The question is at which biaxial strain in the (001) plane the density of SiSn (Cm) reaches 4.493 g/cm³, within 0.008 g/cm³. I answer it with GFN1-xTB calculations in tblite 0.8.0. I can run the calculations only at the following settings: -1, 0, +1 and +2 %.

My first calculation is at 0 %, with a result of 4.516 g/cm³. The last run left the value too high. Given that stretching a crystal usually lowers its density, the next setting should be +1 %. With it I get 4.475 g/cm³. Between 0 % and +1 % there is no further setting to try, and the target of 4.493 g/cm³ falls between their results. Neither is within the tolerance. Closest: +1 %, giving 4.475 g/cm³. Linear estimate for the target: about +0.6 %.